# GaInO3 (P6_3/mmc): finding the right biaxial strain in the (11-20) plane for a target band gap

So for GaInO3 (P6_3/mmc), we're looking for the biaxial strain in the (11-20) plane where the band gap comes out at 1.783 eV, within 0.009 eV. The runs are WC, done in SIESTA 5.4.2. The structures weren't relaxed with the same method. That was done beforehand with LDA. We can't pick any setting we like. We can run at -4.5, -3, -1.5 and 0 %, and only there.

We start at 0 %. That gives 1.644 eV.

The first run used the extreme setting. Its value came out too low. That leaves one direction. We try -1.5 % and get 1.729 eV.

A linear estimate from the last two runs says about -2.5 %. Closest available is -3 %. It gives 1.789 eV.

Close enough to 1.783 eV. We can stop.

Here are all the runs, in the order we made them.

```
strain (%),band gap (eV)
0,1.644
-1.5,1.729
-3,1.789
```